I want to find, among 14 crystals of space group Ama2 that contain arsenic, one with a formation energy of -0.047 eV/atom, within 0.010 eV/atom. I compute the candidates one after another with PBEsol in VASP. For every candidate I already have the mean atomic mass:

<table>
<tr><th>candidate</th><th>mean atomic mass (u)</th></tr>
<tr><td>Zn2SnPbSb2As2</td><td>106.25</td></tr>
<tr><td>CuAg2AsSe4</td><td>83.76</td></tr>
<tr><td>Al2Ga2SbAs2P</td><td>62.00</td></tr>
<tr><td>Ga4As2PN</td><td>59.21</td></tr>
<tr><td>MgGa2SiAs4</td><td>61.44</td></tr>
<tr><td>In2AsP</td><td>83.88</td></tr>
<tr><td>Zn2SiSnAs4</td><td>72.16</td></tr>
<tr><td>Cd2SiSnAs4</td><td>83.91</td></tr>
<tr><td>MgGeSbAs</td><td>73.40</td></tr>
<tr><td>ZnBePb2As4</td><td>98.56</td></tr>
<tr><td>MgZnSn2As4</td><td>78.35</td></tr>
<tr><td>Zn2GeSnAs4</td><td>77.72</td></tr>
<tr><td>ZnSnAs2</td><td>83.48</td></tr>
<tr><td>Zn2SnPbAs4</td><td>94.54</td></tr>
</table>

I guide the choice by a trend seen in earlier results for crystals of space group Ama2 that contain arsenic: those with a higher mean atomic mass mostly have a higher formation energy.

I begin with MgGa2SiAs4 and obtain a formation energy of -0.243 eV/atom. Since the result falls short of the target, I choose Cd2SiSnAs4, with a higher mean atomic mass of 83.91 u. It yields -0.053 eV/atom. This crystal is the one I was looking for, so the search ends here.